We wish to know the pressure at which the mean nearest-neighbour distance of Pt7Si4 (Imm2) comes to 2.4311 Å, give or take 0.0010 Å. Calculations with optB88-vdW, carried out in SIESTA 5.4.2, will settle the question. The calculations can be carried out only at the following settings: 0, 2, 4 and 8 GPa.

Starting at 0 GPa, the result is 2.4599 Å. As the current value is too high and pressure usually brings the atoms closer together, the search moves to 4 GPa. This gives 2.4454 Å. A linear estimate from the last two runs puts the target at roughly 7.9 GPa. The nearest setting we can use is 8 GPa, and there the result is 2.4317 Å. This is within the tolerance, so the search stops here.